We ask what biaxial strain in the (0001) plane brings the volume per atom of Co5Cu3 (R-3m) to 11.079 Å³, allowing a deviation of 0.020 Å³. The answer is sought through calculations with PBEsol in Quantum ESPRESSO 7.5. The calculations, however, can be carried out only at the settings 0, +0.75, +1.5 and +2.25 %, and the answer must therefore be sought among these values.

Starting at 0 %, one obtains 10.737 Å³.

It is known that stretching a crystal usually gives it more volume. With the current value too low, this fixes the side on which the search must continue, and the run with +0.75 % returned 10.852 Å³.

The last two runs, joined by a straight line, suggest that the target is reached at about +2.23 %. We therefore take +2.25 %, the nearest setting, and obtain 11.081 Å³.

That is close enough to 11.079 Å³, so no further run is needed.

For reference, the table below lists every run discussed so far, arranged in the sequence in which each was made.

\begin{tabular}{lr}
\hline
strain (\%) & volume per atom (Å³) \\
\hline
0 & 10.737 \\
0.75 & 10.852 \\
2.25 & 11.081 \\
\hline
\end{tabular}